I want to find the share of Te replaced by Se at which the lattice parameter c of MgZnTe2 (P3m1) reaches 7.303 Å, within 0.030 Å, using AM05 calculations in SIESTA. The settings open to me are 0, 16.7, 66.7, 83.3 and 100 %, and nothing else.

Starting at 16.7 %, I get 7.210 Å. The value is below the target. To find out which way to move, I ran 83.3 %, which gives 6.779 Å. The last two runs, joined by a straight line, point to about 2 %. The closest I can take is 0 %, which gives 7.291 Å. Close enough to 7.303 Å. Search done.